Minimum direct gap across crystals of four elements and the search for a target value

Among 12 crystals of four elements, I looked for one with a minimum direct gap of 1.6 eV to within 0.1 eV. The calculations were done with PBEsol in GPAW, one candidate at a time. For reference, these are the formation energies of the candidates, known from earlier calculations:

```
candidate           formation energy (eV/atom)
Na2Mg2SbP (P4mm)                         -0.54
TlPbI2Br (Pmmm)                          -0.73
HfZnCu2Se4 (I-42m)                       -0.57
SrSnCO (P3m1)                            -0.77
Cs2LiInCl4 (P4mm)                        -1.66
Cd5HgSe3S3 (Cm)                          -0.53
Sr2ScNbO6 (Amm2)                         -3.16
Ba4Cu2P3Cl3 (C2/m)                       -1.24
AlInAg2Te4 (I-4)                         -0.26
Rb2AgSbCl6 (Fm-3m)                       -1.31
AlGaCu2Te4 (Pc)                          -0.27
CsKPb2Br6 (P4/mmm)                       -1.35
```

Among crystals of four elements, a higher formation energy has mostly gone with a smaller minimum direct gap in earlier results. That helped decide which candidate to try.

First came Na2Mg2SbP. Its minimum direct gap came out at 0.9 eV. Since the result is below the target, I moved to a lower formation energy and took Ba4Cu2P3Cl3 (-1.24 eV/atom), which gave 0.3 eV. With Ba4Cu2P3Cl3, the result went the wrong way, which shows that the formation energy doesn't decide everything. I continued the search. Since the result is below the target, I moved to a lower formation energy and took Sr2ScNbO6 (-3.16 eV/atom), which gave 1.7 eV. Since that is close enough to 1.6 eV, this crystal is the one the search was meant to find, and the search ends after three runs.